**Tuning Co4Rh (R-3m) to a wanted mean nearest-neighbour distance by varying the strain along [0001] under uniaxial stress**

To find the strain along [0001] under uniaxial stress that brings the mean nearest-neighbour distance of Co4Rh (R-3m) to 2.4924 Å (within 0.0008 Å), I ran a series of PET-OMat-S calculations with UPET. The choice is limited to 0, +0.5, +1 and +1.5 %, so any answer has to be one of those.

At 0 % the result is 2.4867 Å. At this point the result is too low. The physics helps here: stretching a crystal usually moves its atoms apart. So +0.5 % is the sensible next step, and it returns 2.4921 Å. That is within the tolerance, so the search stops here.